### Searching crystals that contain oxygen for a target mean nearest-neighbour distance

Among 8 crystals that contain oxygen, we look for a mean nearest-neighbour distance of 1.99 Å, within 0.02 Å. One candidate at a time, rigid-ion Morse calculations in LAMMPS 22 Jul 2025 give the mean nearest-neighbour distance. The following table gives the mean atomic mass, known in advance, for each candidate.

```
candidate	mean atomic mass (u)
Ba3Zr2O7 (I4/mmm)	58.87
Ba4ZrSn3O12 (Im-3m)	59.43
Si2GeSnO8 (P2/m)	31.29
SiO2 (P3_221)	20.03
Mg5ZnO6 (P-6m2)	23.57
Zr2SiGeO8 (Cmmm)	34.26
BaCaSn2O6 (P4mm)	51.08
TiSiO4 (Pmmm)	23.32
```

The choice of candidates follows earlier results for crystals that contain oxygen, in which those with a higher mean atomic mass mostly show a larger mean nearest-neighbour distance.

The first candidate is Mg5ZnO6, and its mean nearest-neighbour distance comes out as 2.02 Å. This is too high, so we move to a crystal with a lower mean atomic mass: SiO2, with 20.03 u. It gives 1.59 Å. A straight line through the last two results puts the target at a mean atomic mass of about 23.32 u. Of the crystals left, TiSiO4 comes nearest, with 23.32 u. It gives 1.86 Å. No untried candidate lies in the range the search now points to. The results and the search rule call for a mean atomic mass between 23.32 u and 23.57 u. The closest we get is 2.02 Å, for Mg5ZnO6, so the search ends without a match.